### Finding the biaxial strain in the (110) plane that sets the mean nearest-neighbour distance of SiGe (zinc blende)

This search looks for the biaxial strain in the (110) plane at which the mean nearest-neighbour distance of SiGe (zinc blende) comes to 2.3978 Å, within 0.0020 Å. Each run uses AM05 in SIESTA. Only the values -1, 0, +1 and +2 % can be sampled in the calculations.

A first run at 0 % yields 2.4158 Å.

The last value was too high. It is known that stretching a crystal usually moves its atoms apart. This points to -1 % as the next setting. The run gave 2.3981 Å.

This is within the tolerance of the target. The search ends here.